The aim was to find the pressure at which the density of BaMoO3 (cubic perovskite) came to 7.589 g/cm³, within 0.030 g/cm³. The runs used r2SCAN in the unnamed plane-wave code. Only a fixed set of settings was available for the simulations: 0, 5, 10, 15 and 20 GPa.

A first calculation at 0 GPa yielded 7.090 g/cm³.

With the current value too low, the search drew on a basic fact: pressure raises the density. Following it, the next run was made at 10 GPa and gave 7.427 g/cm³.

Drawing a straight line through the two latest results suggested about 14.8 GPa. The nearest setting, 15 GPa, gave 7.578 g/cm³.

This result fell within the tolerance, so no further runs were needed. In all, the search took three runs.